# Progress report: pressure and the elastic constant C11 of CdAs2 (I4_122)

For CdAs2 (I4_122), I want to know at which pressure the elastic constant C11 equals 61.30 GPa to within 0.70 GPa. I run VASP with PBEsol at a series of settings to find out. My runs are restricted to 0, 1.5, 3 and 4.5 GPa.

My first calculation was at 0 GPa. The result is 50.88 GPa. First run: extreme setting, value too low. Remaining settings lie on one side. Run at 1.5 GPa gives 56.76 GPa. The linear estimate from the last two runs is about 2.7 GPa. At 3 GPa, the nearest setting I can use, the result is 61.18 GPa. That is close enough to the target of 61.30 GPa, and the search ends here.

Below is the full list of my runs up to this point, given in the order I ran them.

\begin{tabular}{lr}
\hline
pressure (GPa) & C11 (GPa) \\
\hline
0 & 50.88 \\
1.5 & 56.76 \\
3 & 61.18 \\
\hline
\end{tabular}